Which of 11 crystals that contain tellurium has a Debye temperature of 192.4 K, within 8.0 K? To find out, we calculate the Debye temperature with r2SCAN in VASP 6.6.1, one candidate at a time.

Earlier calculations already give the mean nearest-neighbour distance of each candidate, as listed in the following table.

```
candidate     structure  mean nearest-neighbour distance (Å)
IrSbTe            P2_13                                 2.67
Pb4Te3Se          Pm-3m                                 3.23
MgBe3Te4          P-43m                                 2.52
Cd4Te3S            Pmm2                                 2.70
MgTe        zinc blende                                 2.80
Hg2TeS            I-42d                                 2.65
CaTeO4           I4_1/a                                 1.93
AlAgHg2Te4        I-42m                                 2.71
Mg2TeSe           I-42d                                 2.64
TlAgTe             Pnma                                 3.00
InAgTeSe     I2_12_12_1                                 2.68
```

For crystals that contain tellurium, earlier results show that the mean nearest-neighbour distance and the Debye temperature mostly move in opposite directions, so that a larger mean nearest-neighbour distance goes with a lower Debye temperature. We used this trend to pick the next candidate.

1. We begin the search with TlAgTe and obtain a Debye temperature of 128.6 K.
2. We need to bring the value up, so the next crystal should have a smaller mean nearest-neighbour distance. We pick MgTe (2.80 Å) and get 198.2 K.

This crystal is therefore the one we set out to find, with 192.4 K as the target, and no further candidates needed checking.